At what share of S replaced by Te does the mean nearest-neighbour distance of GaS (single layer) reach 2.525 Å, within 0.010 Å? Calculations with CHGNet 0.3.0 in the chgnet package were used to find out. Bear in mind that we can only look at 0, 25, 50, 75 and 100 %, since those are the settings for which runs can be done here.

The search begins at 100 %, which gives 2.582 Å. The first run sat at one end of the available settings and its value came out too high. That leaves only the settings on one side, so the next run uses 50 %, which gives 2.450 Å. A straight line through the last two runs reaches the target at about 78 %. The nearest available setting is 75 %, which gives 2.522 Å. The search is finished: the result lies within the tolerance, reached in three runs.